To find the biaxial strain in the (001) plane at which GaIn4As4P (I4mm) has a density of 6.192 g/cm³ (within 0.010 g/cm³), I did a series of PBE runs with VASP. We can run at 0, +0.75, +1.5 and +2.25 %, but not at anything in between or beyond those.

The first run, at 0 %, gave 6.334 g/cm³. Because stretching a crystal usually lowers its density, a value that is too high tells you which side of the range to search. I therefore went to +0.75 % and got 6.262 g/cm³.

A linear estimate from the last two points puts the target at roughly +1.48 %, so the next run was at +1.5 %, the closest available setting, giving 6.192 g/cm³. That falls within the tolerance, so no further runs were needed.